# Search over biaxial strain in the (001) plane for a target maximum zone-centre phonon frequency without LO shift of CdTe (zinc blende)

To find the biaxial strain in the (001) plane giving CdTe (zinc blende) a maximum zone-centre phonon frequency without LO shift of 151.4 cm⁻¹ (tolerance 0.5 cm⁻¹), a series of PBEsol calculations was run in VASP. Settings other than -3, -2, -1 and 0 % cannot be run.

A first calculation at 0 % yields 141.7 cm⁻¹.

Run 1 was made at an extreme setting. Its result falls short of the target, which leaves the settings on one side as the only candidates. -2 % follows and yields 147.9 cm⁻¹.

The linear estimate is -3.1 %. The next run is therefore at -3 %, and it gives 151.2 cm⁻¹.

This meets the target of 151.4 cm⁻¹ within the tolerance, and the search stops here.